The task for WMoSe4 (single layer) is to find the strain along the line at right angles to a shortest lattice vector under uniaxial stress that brings its band gap to 1.41 eV, within 0.01 eV, using PBE calculations in CP2K. Only 0, +0.75, +1.5 and +2.25 % are available as settings for the runs.

Starting point 0 % yields 1.47 eV.

With the starting run at the edge of the range and its value too high, all remaining candidates lie on one side. Result for +1.5 %: 1.41 eV. Close enough to 1.41 eV. Done after two runs.